We sought the share of S replaced by Se at which the lattice parameter c of LiGaS2 (I-42d) reaches 10.85 Å, within 0.03 Å, using SevenNet-l3i5+D3(BJ) calculations in SevenNet 0.13.0. Within this study, runs can be made at 0, 25, 50, 75 and 100 % and at no other setting.

The first run, at 0 %, gives 10.29 Å.

50 % was tried next, because the first run, made at the end of the range of settings, gave a value that was too low and left candidates on one side only. It gave 10.57 Å.

At 100 %, the setting closest to the linear estimate of 100 %, the result is 10.84 Å.

This lies within the tolerance, and the search for 10.85 Å ended after three runs.